The aim is to find the biaxial strain in the (11-20) plane giving SiO2 (P6_222) an in-plane stress of -2.135 GPa, accurate to 0.400 GPa. Each run is a PET-MAD-S 1.6 calculation in UPET. Any answer must be taken from the settings that can actually be run, which are -2, -1, +1 and +2 %.

The search begins with a run at -2 %, giving -4.065 GPa. The current value is too low. It is known that more stretching needs more tensile stress, so +1 % is the sensible next step. The run at +1 % gives 2.072 GPa.

From a straight line through the last two runs, the target should lie near -1.1 %. A run at -1 %, the nearest setting on offer, gives -2.032 GPa. This meets the target of -2.135 GPa within the tolerance, so no further runs are needed.